Aim: to find which of 14 crystals that contain arsenic has a density of 7.82 g/cm³, within 0.20 g/cm³. The density is calculated with PET-OMat-S in UPET, one candidate at a time.

Known mean atomic mass of the candidates:

```json
[
  {"candidate": "AlInAs2N4 (P-4m2)", "mean atomic mass (u)": 43.5},
  {"candidate": "CrFeOs2Sb6As2 (Cm)", "mean atomic mass (u)": 114.1},
  {"candidate": "K4Li2AsP (Amm2)", "mean atomic mass (u)": 34.5},
  {"candidate": "Al2InAsP2 (I-4m2)", "mean atomic mass (u)": 50.9},
  {"candidate": "GaSbAsN (I2_12_12_1)", "mean atomic mass (u)": 70.1},
  {"candidate": "Al2Ga5InAs8 (Pm)", "mean atomic mass (u)": 69.8},
  {"candidate": "Al3GaBAs5 (R3m)", "mean atomic mass (u)": 53.6},
  {"candidate": "Ga2In3As2P3 (Cm)", "mean atomic mass (u)": 72.7},
  {"candidate": "GaIn2Sb2As (I-4m2)", "mean atomic mass (u)": 103.0},
  {"candidate": "Ga4As3N (P-43m)", "mean atomic mass (u)": 64.7},
  {"candidate": "LaOs4As12 (Im-3)", "mean atomic mass (u)": 105.8},
  {"candidate": "NbAs2 (I4/mmm)", "mean atomic mass (u)": 80.9},
  {"candidate": "Zn3As2 (P4_2/nmc)", "mean atomic mass (u)": 69.2},
  {"candidate": "Ce2GaSb4As (I4mm)", "mean atomic mass (u)": 114.0}
]
```

Earlier work on crystals that contain arsenic shows that a higher mean atomic mass is mostly found together with a higher density, and this is used to direct the search.

1. The search starts with LaOs4As12, which gives 9.26 g/cm³.
2. Above target. Next: NbAs2, lower mean atomic mass (80.9 u). Result: 7.86 g/cm³.

The crystal sought has thus been found, and the search is complete.